Finding the pressure that gives LiInTl2Cl6 (P-3m1) a chosen lattice parameter c

Our question concerns LiInTl2Cl6 (P-3m1): which pressure yields a lattice parameter c of 5.992 Å within 0.030 Å? We proceed by running PBE calculations in VASP 6.6.1. Calculations are available only at 0, 2, 4 and 6 GPa, so the answer has to be one of these settings.

Starting at 0 GPa, we find 6.371 Å. At present the result is too high. We know that pressure usually shortens the lattice parameters, and this points towards 4 GPa. That setting gives 5.902 Å. The results at 0 GPa and 4 GPa bracket the target. A run at 2 GPa, between them, yields 6.059 Å. So the search ends without a match. Between 2 GPa and 4 GPa the result passes through 5.992 Å, but neither setting lands within the tolerance. The nearer is 2 GPa (6.059 Å). Interpolating linearly, the target would be met at about 2.9 GPa.